The task is to find the share of Ba replaced by Sr at which BaSi2 (P4_332) has a longitudinal speed of sound of 5.25 km/s, within 0.02 km/s. Each trial is a PET-MAD-S 1.6 calculation in UPET. We are restricted to the settings 0, 25, 50, 75 and 100 %, since runs are possible at these and at no others.

The opening run is made at 50 %, and it returns 5.03 km/s. Too low so far. To learn which way the value moves, we add a run at 0 %, which yields 4.76 km/s. Drawing a straight line through the two most recent results, we expect the target near 91 %. We therefore run at 100 %, the closest setting to hand, and obtain 5.25 km/s. This is within the tolerance, so the search stops here.